At which pressure does the volume per atom of GaAs (zinc blende) reach 21.8 Å³, within 0.2 Å³? I answer this with PBE calculations in the unnamed code. For this exercise, runs are possible at -2, -1, 0, 0.9, 1.8, 2.1, 4.2, 4.5, 9, 15, 18, 30, 45 and 60 GPa only.

My first run, at 0 GPa, gives 23.7 Å³. With the value too high, I look at what we know: pressure lowers the volume per atom. This points me to 0.9 GPa, and that run gives 23.4 Å³. A straight line through the last two runs reaches the target at about 5.70 GPa. The nearest setting available is 4.5 GPa, and it gives 22.2 Å³. I keep going the same way, to 15 GPa, since the last step was right but too short. It yields 20.1 Å³. The runs at 4.5 GPa and 15 GPa lie on either side of the target. I pick 9 GPa between them and get 21.2 Å³. The search ends without a match. The target of 21.8 Å³ lies between the results for 4.5 GPa and 9 GPa, which are neighbours, yet both miss the tolerance. I report 4.5 GPa as the closest, with 22.2 Å³. Interpolating linearly between the two gives about 6.30 GPa.

For reference, I collect every run from the steps above in the following table, in the order in which they were made.

```
pressure (GPa)  volume per atom (Å³)
0                               23.7
0.9                             23.4
4.5                             22.2
15                              20.1
9                               21.2
```